We want to find the biaxial strain in the (001) plane at which the band gap of HfGeO4 (Cmmm) reaches 1.28 eV, within 0.01 eV. To answer this, we run calculations with WC in SIESTA. We can only run the calculations at 0, +1, +2 and +3 %.

We begin with a run at 0 %, which gives 1.32 eV. I start at one end of the range, and the result is too high. This leaves settings on one side only. With +2 %, the value becomes 1.25 eV. From a linear estimate based on the last two runs, we expect the target near +1.1 %. We run at +1 %, the closest available setting, and obtain 1.28 eV. Since the value is within the tolerance, the search ends.